I wanted to find the share of Si replaced by Ga at which the lattice parameter a of MgZnSi2O6 (R3) reaches 4.793 Å, within 0.004 Å, using PBE calculations in VASP 6.6.1. Only the settings 0, 7.14, 12.5 and 25 % are open to me for calculations.

I began with a run at 25 %, which gave 4.873 Å. Because the first result was too high at the extreme setting, only one side of the range is left to search. I took 12.5 % next and obtained 4.836 Å. That moved toward the target but fell short. Going further, to 7.14 %, gave 4.818 Å. The last step went the right way but not far enough, so I ran 0 % next. It gave 4.794 Å. The result lies within the tolerance of the target, so no further runs are needed.

For reference, I collect every run from this section below, in the order they were carried out.

\begin{tabular}{lr}
\hline
share replaced (\%) & a (Å) \\
\hline
25 & 4.873 \\
12.5 & 4.836 \\
7.14 & 4.818 \\
0 & 4.794 \\
\hline
\end{tabular}